This section concerns the strain along [001] under uniaxial stress needed for the volume per atom of ZnGeN2 (Pna2_1) to reach 11.39 Å³, within a tolerance of 0.01 Å³. I ran PBEsol calculations in VASP 6.6.1 at successive settings. Calculations can be carried out only at the following settings: -1, 0, +1 and +2 %.

My first run used 0 % and gave a value of 11.33 Å³. The value obtained so far was too low. Since stretching a crystal usually gives it more volume, I chose +1 % as the next setting, which gave 11.39 Å³. This lies within the tolerance around the target of 11.39 Å³, so I ended the search after two runs.